Locating a crystal with a set density among crystals of two elements

Among 11 crystals of two elements, a density of 2.0 g/cm³, within 0.2 g/cm³, is sought. Each candidate is calculated in turn with r2SCANh in the unnamed code. For all candidates the mean atomic mass is known and listed below.

| candidate | mean atomic mass (u) |
|---|---|
| NaCl (CsCl type) | 29.22 |
| KCl (rock salt) | 37.27 |
| CaSe (rock salt) | 59.52 |
| WSe2 (P6_3/mmc) | 113.93 |
| CsCl (CsCl type) | 84.18 |
| KI (rock salt) | 83.00 |
| KBr (CsCl type) | 59.50 |
| RbBr (zinc blende) | 82.69 |
| KBr (rock salt) | 59.50 |
| SrCl2 (fluorite) | 52.84 |
| AgBr (rock salt) | 93.89 |

For crystals of two elements, earlier results link a higher mean atomic mass to a higher density in most cases. The choice follows this rule. First candidate: RbBr. Its density comes out as 2.4 g/cm³. This is too high, so the next candidate has a lower mean atomic mass: CaSe, with 59.52 u. It gives 3.8 g/cm³. CaSe gives a result further from the target, contrary to the rule of thumb. So more than mean atomic mass matters. Since the result is above the target, the next candidate should have a lower mean atomic mass. We pick KCl (37.27 u), which gives 2.0 g/cm³. This meets the target within the tolerance, so the search ends here with this crystal.